This memo describes a search for the biaxial strain in the (010) plane at which ScAlO3 (Pnma) has a minimum direct gap of 4.58 eV, with a tolerance of 0.01 eV. The calculations use PBEsol in GPAW. Only the following settings can be evaluated: -1.5, -0.75, 0, +0.75 and +1.5 %.

An initial run is made at 0 % and gives 4.80 eV. Since the result exceeds the target and the direction is not yet known, a further run is made at +1.5 %, giving 4.58 eV. This is within the tolerance of the target, and the search ends.